Among 9 crystals that contain bismuth, one with a density of 10.61 g/cm³ is sought. The tolerance is 0.10 g/cm³. Candidates are calculated one after the other with PBE in VASP.

The mean atomic mass needs no calculation here. The known values are listed below.

```
candidate           mean atomic mass (u)
Zn3BiO (Pm-3m)                      84.2
GaBi2Sb3S (P3m1)                   126.4
NbBiF (Pmmm)                       107.0
Bi2Te2O (R-3m)                     137.8
YbBi (I4_1/amd)                    191.0
PtBi3 (Cu3Au type)                 205.5
Pd2Bi2Te (C2)                      151.7
BiO (R3m)                          112.5
BiSb4O (P6/mmm)                    118.7
```

Among crystals that contain bismuth, a higher mean atomic mass mostly goes with a higher density. Earlier results show this. The choice of candidate follows from it.

The search starts with NbBiF. The result is 7.88 g/cm³. The value falls short. A higher mean atomic mass should help. Pd2Bi2Te has 151.7 u and gives 9.78 g/cm³. Too low. The next pick is YbBi, whose mean atomic mass is higher, at 191.0 u. The result is 10.64 g/cm³. That is the crystal looked for. No further candidates are needed.